Our question concerns Li2ZrTeO6 (R3): which biaxial strain in the (0001) plane yields an in-plane stress of 2.4 GPa within 0.3 GPa? We proceed by running r2SCAN+D3(BJ)-ATM+SOC calculations in the unnamed plane-wave code. Since calculations could be done at -1.6, -0.8, +0.8 and +1.6 % only, the question must be answered among these values.

We begin at +1.6 % and obtain 3.5 GPa.

Because more stretching needs more tensile stress and the current value is too high, the search moves to +0.8 %. The result there is 1.8 GPa.

Neither +0.8 % nor +1.6 % gives a result within the tolerance, although 2.4 GPa lies between their results and the two are adjacent settings. The best we can report is +0.8 %, with 1.8 GPa. A linear estimate places the target near +1.08 %.